# Screening crystals that contain gallium by band gap

Which of the 8 crystals that contain gallium has a band gap of 0.9 eV, within 0.1 eV, is found by calculating candidates in turn with G0W0@PBE in VASP 6.6.1. The structures used here are those relaxed with r2SCAN. The following table lists the mean atomic mass of the candidates, which is known beforehand.

| candidate | mean atomic mass (u) |
|---|---|
| Al2GaAsP2 (Imm2) | 43.4 |
| Ga3InP4 (P-4m2) | 56.0 |
| GaIn3S6 (R3) | 60.7 |
| GaBP2 (P3m1) | 35.6 |
| Al3GaSb2As2 (Pm) | 68.0 |
| Sc2GaInO6 (R3) | 37.0 |
| AlGa2InAs4 (Cm) | 72.6 |
| Ga3As2P (Cc) | 65.0 |

The choice is guided by earlier results for crystals that contain gallium: in these, a higher mean atomic mass mostly comes with a smaller band gap.

We start with Al3GaSb2As2. The result is 1.3 eV. Too high, so a higher mean atomic mass is chosen: AlGa2InAs4, at 72.6 u. Result: 0.9 eV. This is the crystal that was looked for. The search took two runs.